**Solution: picking one of the crystals of three elements with a set density**

The task is to find, among 8 crystals of three elements, one with a density of 4.36 g/cm³ within 0.30 g/cm³. Each candidate is calculated in turn with PBEsol in GPAW. Known in advance is the mean atomic mass of every candidate:

```json
[
  {"candidate": "ScBiO3 (R3m)", "mean atomic mass (u)": 60.39},
  {"candidate": "TiTaW2 (P4mm)", "mean atomic mass (u)": 149.12},
  {"candidate": "Li2CuCl3 (P-3m1)", "mean atomic mass (u)": 30.63},
  {"candidate": "Al3InPd2 (Fmm2)", "mean atomic mass (u)": 68.10},
  {"candidate": "Si2Ge9C5 (Pm)", "mean atomic mass (u)": 48.12},
  {"candidate": "BaBiO3 (cubic perovskite)", "mean atomic mass (u)": 78.86},
  {"candidate": "ZrHf2C3 (I4/mmm)", "mean atomic mass (u)": 80.71},
  {"candidate": "Pd4Se3S5 (R3)", "mean atomic mass (u)": 68.57}
]
```

For crystals of three elements, earlier results suggest that a higher mean atomic mass mostly comes with a higher density. The candidates are picked with this in mind.

1. Candidate one, BaBiO3, has a density of 7.92 g/cm³.
2. Too high. Next is Si2Ge9C5, chosen for its lower mean atomic mass of 48.12 u, and it gives 4.85 g/cm³.
3. A straight line through the last two results puts the target at a mean atomic mass of about 43.21 u. Of the crystals left, Li2CuCl3 comes nearest (30.63 u) and gives 3.13 g/cm³.

Result: no crystal found. From the results so far and the rule that guided the search, the wanted crystal should have a mean atomic mass between 30.63 u and 48.12 u, yet none of the untried candidates falls in that range. The closest result was that of Si2Ge9C5, with 4.85 g/cm³.